At which biaxial strain in the (0001) plane does the maximum atomic spin moment of Fe2Co7Ni (P3m1) reach 2.555 μB, within 0.010 μB? PBE calculations in VASP are used to find out. The accessible settings are limited to 0, +1.5, +3 and +4.5 %.

The first run, at 0 %, gives 2.397 μB.

Since the first run, at the extreme setting, came out too low, the search can only move in one direction. +3 % comes next and gives 2.514 μB.

A straight line through the last two results puts the target near +4.1 %. We run the nearest available setting, +4.5 %, and get 2.585 μB.

The search ends without a match. The results at +3 % and +4.5 %, which are neighbours among the available settings, bracket 2.555 μB, yet both fall outside the tolerance. +4.5 % comes closest, at 2.585 μB. Linear interpolation puts the target near +3.9 %.

Below is a list of all runs, from first to last.

\begin{tabular}{lr}
\hline
strain (\%) & max. spin moment of an atom (μB) \\
\hline
0 & 2.397 \\
3 & 2.514 \\
4.5 & 2.585 \\
\hline
\end{tabular}